For ScNi (CsCl type), the question is which biaxial strain in the (001) plane gives a density of 5.49 g/cm³, to within 0.02 g/cm³. It is answered with PBEsol calculations in VASP. Calculations are restricted to -3, -1.5, 0, +1.5 and +3 %, with no values in between.

First run: 5.64 g/cm³ at 0 %. The value so far is too high. Since stretching a crystal usually lowers its density, the next setting is +3 %, which gives 5.49 g/cm³. That meets the target of 5.49 g/cm³ within the tolerance, and the search stops after two runs.